Determination of the share of B replaced by Au yielding a specified maximum gap near the Fermi level for BN (P-6m2)

The question is at which share of B replaced by Au the maximum gap near the Fermi level of BN (P-6m2) comes to 1.90 eV, within 0.05 eV. It was answered by calculations with HSE06 using VASP 6.6.1. The geometries were taken from an earlier relaxation with r2SCAN+rVV10. Calculations can be performed only at the following settings: 0, 3.12, 5.56 and 12.5 %.

Initially, a value of 2.53 eV was obtained at 3.12 %. The result exceeds the target. Since one run cannot indicate the direction, a further run was made at 5.56 %, which yielded 1.89 eV. As this falls within the tolerance, no further settings were examined. Between the runs, exactly 1.90 eV is reached by interpolation at about 5.52 %.